**Which biaxial strain in the (10-10) plane gives the wanted density for SnPbBi2O6 (R3)**

I look for the biaxial strain in the (10-10) plane that gives SnPbBi2O6 (R3) a density of 9.11 g/cm³, within 0.01 g/cm³. Method: LDA, run in VASP. Runs are possible at -1, 0, +1 and +2 % only.

I begin with 0 % and get 9.25 g/cm³.

So far the result is too high. I know that stretching a crystal usually lowers its density. That points to +2 %, and there I got 9.12 g/cm³.

That meets the target of 9.11 g/cm³, and I end the search.